**SiGe (zinc blende): setting the strain normal to the plane by changing the biaxial strain in the (110) plane**

The target is a strain normal to the plane of −0.920 % for SiGe (zinc blende), with a tolerance of 0.090 %. The biaxial strain in the (110) plane is varied, and each setting is calculated with PET-MAD-S 1.6 in UPET 0.3.1. Only the values -1.6, -0.8, +0.8 and +1.6 % can be sampled in the calculations.

A first run at −1.6 % yields 0.968 %. The value is too high at this point. We moved to −0.8 %, since a crystal that is stretched in a plane usually gets thinner across it. The new value is 0.443 %. A linear estimate from the last two runs puts the target near +1.28 %. The closest setting is +1.6 %. It gives −0.901 %. This meets the target of −0.920 % within the tolerance. The search ends.